Finding the biaxial strain in the (100) plane that gives MoSbP (Cmc2_1) a chosen volume per atom

At what biaxial strain in the (100) plane does the volume per atom of MoSbP (Cmc2_1) come to 17.372 Å³, within 0.030 Å³? To answer this, we carried out PBEsol calculations with CP2K. Only the settings -2.4, -1.6, -0.8 and 0 % are accessible in these calculations.

At −1.6 %, the first calculation yields 17.556 Å³. At this point the value is too high. It is known that stretching a crystal usually gives it more volume. Following this, we chose −2.4 %, which gives 17.388 Å³. This is within the tolerance of the target, and the search ends here.